We want the minimum optical phonon frequency of ThRh2Si2 (I4/mmm) to be 114.7 cm⁻¹, within 0.4 cm⁻¹, and vary the biaxial strain in the (100) plane to get there. The calculations use r2SCAN in the unnamed code. The calculations are limited to -1.2, 0, +1.2 and +2.4 %, and no other settings are possible.

The first run, at 0 %, gives 114.0 cm⁻¹. The result lies below the target. To find the direction, a second point is calculated at -1.2 %. It gives 115.9 cm⁻¹. The best that the available settings offer is 0 %, with 114.0 cm⁻¹, and that is still outside the tolerance. The target 114.7 cm⁻¹ lies between the results for the neighbouring settings -1.2 % and 0 %. A straight line through those two results crosses the target at about -0.4 %.